# Matching a target formation energy across crystals that contain cerium

This search asks which of 12 crystals that contain cerium has a formation energy of -2.5463 eV/atom, within 0.0900 eV/atom. We calculate the formation energy with PBEsol in GPAW, one candidate at a time. Earlier calculations supply these values of the volume per atom for the candidates:

| candidate | structure | volume per atom (Å³) |
|---|---|---|
| CeMoSi | P4/nmm | 19.45 |
| CeIr2P2 | P4/nmm | 16.13 |
| BaNaCeSbO6 | F-43m | 14.76 |
| Ce2TiO6 | P-3m1 | 11.82 |
| CeGa2 | P6/mmm | 21.28 |
| CeCu2SiGe | I4mm | 16.43 |
| BaNaCeAsO6 | F-43m | 13.52 |
| BaNaCeBiO6 | F-43m | 15.76 |
| CeTe | zinc blende | 44.44 |
| Sr2CeWS6 | P4/mmm | 24.43 |
| LaCeCd3Pb3 | P-4m2 | 25.97 |
| BaNaCePO6 | F-43m | 12.52 |

For crystals that contain cerium, earlier results link a larger volume per atom to a higher formation energy in most cases, and the choice of the next candidate follows this trend.

For BaNaCeSbO6, the first candidate, the calculation yields -2.4503 eV/atom. To bring the value down, the next candidate is BaNaCeAsO6, with a smaller volume per atom of 13.52 Å³. It gives -2.3605 eV/atom. The rule of thumb fails for BaNaCeAsO6, whose result moves away from the target. Other factors besides the volume per atom matter. Since the value is too high, we move to a smaller volume per atom and calculate Ce2TiO6 (11.82 Å³), which yields -3.2224 eV/atom. Too low, so we choose BaNaCePO6, whose volume per atom is larger at 12.52 Å³. Its result is -2.5828 eV/atom. The result falls within the tolerance of the target, so this crystal is the one sought, found after four runs.